# Which biaxial strain in the (0001) plane gives MgSiO3 (R3c) the band gap we want

Using PBE in VASP, we look for the biaxial strain in the (0001) plane at which MgSiO3 (R3c) reaches a band gap of 5.408 eV, allowing 0.040 eV either way. The available settings are -2.4, -1.2, 0, +1.2 and +2.4 %, and no others can be run.

Starting at 0 %, we get 5.036 eV. The value is too low, but one run does not show the direction. We try +2.4 % next and get 4.546 eV. Moving the other way, the run at -1.2 % gives 5.241 eV. Drawing a straight line through the last two results puts the target near -2.1 %. We run the closest setting, -2.4 %, and get 5.415 eV. This is close enough to the target of 5.408 eV, which ends the search after four runs.